Looking for a target elastic constant C13 among crystals of three elements

Goal: among 11 crystals of three elements, find one whose elastic constant C13 is 111.6 GPa, allowing 5.0 GPa either way. We run PET-OMat-S in UPET for one candidate at a time.

From previous calculations, we already know the mean nearest-neighbour distance of every candidate. They are listed below.

\begin{tabular}{lrr}
\hline
candidate & structure & mean nearest-neighbour distance (Å) \\
\hline
YbAl2Sb2 & P-3m1 & 2.8731 \\
TaV2N3 & P-6m2 & 2.1120 \\
RuMoN2 & R-3m & 2.1540 \\
Al3NiPd & P3m1 & 2.4862 \\
HgAsSe2 & R-3m & 2.8258 \\
Al5CoRh4 & P4/m & 2.5463 \\
ZnCoO2 & P3m1 & 2.0012 \\
InAg2Au & P3m1 & 2.8971 \\
MnFeSe2 & P-3m1 & 2.4961 \\
V2FeRu & P4/mmm & 2.5311 \\
ZrTaC2 & P-3m1 & 2.2784 \\
\hline
\end{tabular}

For crystals of three elements, earlier results suggest that the mean nearest-neighbour distance and the elastic constant C13 tend to move in opposite directions: a larger mean nearest-neighbour distance mostly means a lower elastic constant C13. That guides which candidate to try.

We start with YbAl2Sb2, which gives 32.9 GPa.

The result is below the target, so we move to a smaller mean nearest-neighbour distance and try Al3NiPd, at 2.4862 Å. It gives 72.4 GPa.

A linear estimate from the last two results points to a mean nearest-neighbour distance of roughly 2.1022 Å. The closest remaining candidate is TaV2N3, at 2.1120 Å, which gives 153.6 GPa.

A linear estimate based on the last two results lands at a mean nearest-neighbour distance of about 2.3056 Å. The nearest remaining candidate, ZrTaC2 (2.2784 Å), gives 153.5 GPa.

The search ends here. From the numbers so far and the rule guiding the search, the crystal we want needs a mean nearest-neighbour distance somewhere between 2.2784 Å and 2.4862 Å. None of the candidates still untested falls in that range, so we are stopping. The best we saw was Al3NiPd, with 72.4 GPa.